**How to set the biaxial strain in the (001) plane so that PbTiO3 (Amm2) reaches a chosen minimum direct gap**

At what biaxial strain in the (001) plane does PbTiO3 (Amm2) reach a minimum direct gap of 2.564 eV, to within 0.004 eV? Calculations with LDA in GPAW 26.7.0 can settle this. Before these calculations, the structures had been relaxed with a different method, PBE. Only the following settings are available for the runs: -0.75, 0, +0.75 and +1.5 %.

I started at 0 %, which gives 2.533 eV. Too low, but a single run doesn't show the trend. A second run at -0.75 % gives 2.567 eV. That is within the tolerance, so the search stops here.